Calculations with CP2K at the PBEsol level were carried out candidate by candidate to find which of 9 crystals that contain niobium has a Debye temperature of 546.1 K within 9.0 K. The following table collects the volumes per atom of the candidates, which are known from earlier calculations.

\begin{tabular}{lr}
\hline
candidate & volume per atom (Å³) \\
\hline
CsNbO3 (P4mm) & 17.981 \\
NbN (I4\_1md) & 10.835 \\
KNbO3 (R3m) & 13.051 \\
NbCd3 (Cu3Au type) & 19.327 \\
NbCoIrRu (Pmmm) & 13.656 \\
NbSiAs (P4/nmm) & 16.149 \\
Hf2Nb2PC2N (I4/mmm) & 12.798 \\
Ba2ZrNbO6 (Fm-3m) & 14.345 \\
NbMo2 (CdI2 type) & 16.158 \\
\hline
\end{tabular}

Since earlier results for crystals that contain niobium show that a larger volume per atom mostly goes with a lower Debye temperature, the candidates are chosen with this in mind.

1. A first calculation for NbMo2 gives 430.2 K.
2. Being too low, this led us to a candidate with a smaller volume per atom, namely Ba2ZrNbO6 (14.345 Å³), for which the calculation gives 525.2 K.
3. On a linear estimate from the two most recent results, the target corresponds to a volume per atom near 13.946 Å³. The closest remaining candidate is NbCoIrRu, at 13.656 Å³. Its result is 477.1 K.
4. Contrary to the rule of thumb, the result for NbCoIrRu moved away from the target, which shows that the volume per atom alone does not determine the outcome. Since the result falls short of the target, we moved to a smaller volume per atom and calculated Hf2Nb2PC2N (12.798 Å³), obtaining 545.6 K.

Since this lies within the tolerance, this crystal is the one that was looked for, and four runs were needed in all.